## Searching tin vacancies in crystals that contain oxygen for a target defect formation energy

Looking among 12 tin vacancies in crystals that contain oxygen for a defect formation energy of 2.83 eV within 0.30 eV. Defect formation energy is calculated for one candidate at a time, with SevenNet-0 in SevenNet. Earlier calculations give the maximum shift of a host atom of each candidate:

```
candidate   crystal structure                                       defect  max. shift of a host atom (Å)
GeSn3O8                  C2/m   Sn vacancy (site 2 of 2), cell of 35 atoms                            0.2
Sn2SO3                   R-3m   Sn vacancy (6-fold site), cell of 23 atoms                            0.4
Os3Sn15O14                 Cm  Sn vacancy (site 5 of 11), cell of 31 atoms                            0.5
GeSnO4                   P2/c                 Sn vacancy, cell of 23 atoms                            0.2
HfSn3O8                  Pmmm   Sn vacancy (site 1 of 3), cell of 23 atoms                            0.1
SrSnO3                   Imma                 Sn vacancy, cell of 29 atoms                            0.3
SnSiO4               I4_1/amd                 Sn vacancy, cell of 35 atoms                            0.1
SiGeSn2O8                Cmm2   Sn vacancy (site 1 of 2), cell of 23 atoms                            0.1
SnO2                 I4_1/amd                 Sn vacancy, cell of 29 atoms                            0.1
MgZnSn2O6                  R3   Sn vacancy (site 1 of 2), cell of 39 atoms                            0.3
K2SnO3                   Pnma                 Sn vacancy, cell of 23 atoms                            1.8
SnO                         –          Sn vacancy, sheet, cell of 35 atoms                            0.3
```

Among tin vacancies in crystals that contain oxygen, a larger maximum shift of a host atom has mostly gone with a lower defect formation energy in earlier results. The choice follows this. The first candidate, the Sn vacancy in GeSn3O8, gives 11.11 eV. This is too high, so a crystal with a larger maximum shift of a host atom is taken next: the Sn vacancy in Os3Sn15O14, whose maximum shift of a host atom is 0.5 Å. It gives 2.88 eV. This is the crystal sought, found after two runs.